Search among crystals that contain phosphorus for a target volume per atom

The question is which of 10 crystals that contain phosphorus has a volume per atom of 21.92 Å³, within 0.60 Å³. The volume per atom is calculated with PBE in the unnamed plane-wave code, one candidate at a time. Known mean atomic masses of the candidates:

```
candidate,mean atomic mass (u)
ZnSiP2 (Pmn2_1),39
AlIn6BP6N2 (Imm2),59
B6P (R-3m),14
RbPH2O4 (P2_1/m),23
Mn3Ni3SbP2 (P-6),58
In4SbAs2P (Pm),95
Al2Ga4As3P3 (Cm),54
GaIn5P6 (P31m),69
AlGa4Sb3AsP (Cm),78
YTaP2Cl2 (R-3m),67
```

For crystals that contain phosphorus, earlier results link the mean atomic mass to the volume per atom. A higher mean atomic mass mostly means a larger volume per atom. Candidates are chosen accordingly.

Run 1: Mn3Ni3SbP2. Result: 12.74 Å³.

The value lies below the target. So the next candidate should have a higher mean atomic mass. In4SbAs2P is chosen, at 95 u. Its result is 30.40 Å³.

Linear estimate: mean atomic mass of about 77 u. Nearest remaining candidate: AlGa4Sb3AsP, at 78 u. Result: 26.63 Å³.

A straight line through the last two results puts the target at a mean atomic mass of about 57 u. Among those left, AlIn6BP6N2 comes nearest, at 59 u. It gives 20.86 Å³.

The target should lie near a mean atomic mass of 62 u, by a straight line through the last two results. YTaP2Cl2 has 67 u, the nearest value left. The calculation gives 21.95 Å³.

This crystal matches the target of 21.92 Å³. The search is complete after five runs.